### Finding the pressure at which SnGeSiC (Pmm2) reaches a chosen lattice parameter c

This section shows how the pressure needed for a lattice parameter c of 5.4886 Å in SnGeSiC (Pmm2) can be found by calculation. We accept a deviation of 0.0200 Å and use rev-vdW-DF2 in CP2K. In the present case, a calculation can be run at 0, 4, 8, 12 and 16 GPa only.

To begin with, we try 0 GPa, and the result is 5.7062 Å.

The current value is too high. From physics we expect the following: pressure usually shortens the lattice parameters. Following this, we continue with 8 GPa and obtain 5.4996 Å. This lies within the tolerance, and we stop the search at this point.